The task is to identify, among 12 crystals of four elements, one with a volume per atom of 10.7 Å³ within 0.8 Å³. Calculations with PBE in VASP 6.6.1 are carried out for one candidate at a time.

The mean atomic mass of each candidate is already known and is listed in the following table.

```
candidate,mean atomic mass (u)
ZnFeNiAu (Pmm2),94
ScGaIn2O6 (R-3),44
YBiTeO2 (I4mm),91
ScMn2CuS4 (P4/mmm),43
Ca3VPO7 (I4mm),26
Nd4Mn2Ga16Co (P4/mmm),81
PtMoPb2Cl12 (C2/m),71
AlGa3In2N6 (P3m1),46
BaCu2GeO4 (P-3m1),50
CrCuWS4 (P2/m),61
AlGa3Sb3As (Amm2),85
AlGaBiSb (R3m),107
```

For crystals of four elements, a higher mean atomic mass has mostly been accompanied by a larger volume per atom in earlier results. This relation is used to direct the search.

The search started from Nd4Mn2Ga16Co, for which the calculated volume per atom is 19.0 Å³. Because the result is too high, a candidate with a lower mean atomic mass followed, namely BaCu2GeO4 with 50 u. The calculated value is 17.5 Å³. The last result is too high, so a crystal with a lower mean atomic mass was taken next: Ca3VPO7, with a mean atomic mass of 26 u. It gave 11.3 Å³. This crystal meets the requirement, and the search is accordingly closed.